The aim is a volume per atom of 13.5 Å³ for Ir (fcc), within 0.1 Å³, and the setting to vary is the pressure. Each run is an MEAM calculation in LAMMPS 22 Jul 2025. Keep in mind that the only settings I am able to compute are 0, 5, 10 and 20 GPa.

At 10 GPa I obtain 13.8 Å³.

I have a value that is too high. Because pressure lowers the volume per atom, the next setting to try is 20 GPa, and it yields 13.5 Å³.

The result lies within the tolerance of the target, so I am done after two runs.